The aim here is to find the biaxial strain in the (100) plane at which the density of Mg3BN3 (P4/mmm) equals 2.80 g/cm³ to within 0.01 g/cm³. The calculations use PBEsol as implemented in VASP 6.6.1. Calculations are available only at -0.75, 0, +0.75 and +1.5 %.

Beginning at -0.75 %, the calculation returns 2.84 g/cm³.

So far the value is too high. It is known that stretching a crystal usually lowers its density. The next run accordingly used 0 % and obtained 2.80 g/cm³. With this result inside the tolerance, the search is complete.